## Volume per atom of CdS (zinc blende) as a function of biaxial strain in the (001) plane

The aim was to find the biaxial strain in the (001) plane that brings the volume per atom of CdS (zinc blende) to 24.90 Å³, within 0.02 Å³. I calculated it with PET-OMAD-S in UPET 0.3.1. Only the settings 0, +1.5, +3 and +4.5 % are open to calculation here.

My first run was at 0 %, and the result is 24.74 Å³. The current value is too low. From physics, stretching a crystal usually gives it more volume. The next setting is therefore +3 %, and there the value is 25.05 Å³.

Drawing a straight line through the last two points puts the target at about +1.5 %. At +1.5 %, the closest available setting, the result is 24.90 Å³. I accepted this value, since it lies within the tolerance, and made no further runs.